### Tuning the in-plane stress of CdZnS2 (P-4m2) by biaxial strain in the (110) plane

I want to find the biaxial strain in the (110) plane at which CdZnS2 (P-4m2) has an in-plane stress of 1.024 GPa, within 0.100 GPa. For this, I run PET-OMat-S calculations in UPET. I can run the calculations only at the following settings: -1.6, -0.8, +0.8 and +1.6 %.

My first calculation is at -1.6 %, with a result of -1.150 GPa. The last run left the value too low. Given that more stretching needs more tensile stress, the next setting should be +0.8 %. With it I get 0.522 GPa. Drawing a straight line through the last two runs puts the target at roughly +1.52 %. I take +1.6 %, the nearest available, and get 1.036 GPa. The result lies within the tolerance. I end the search after three runs.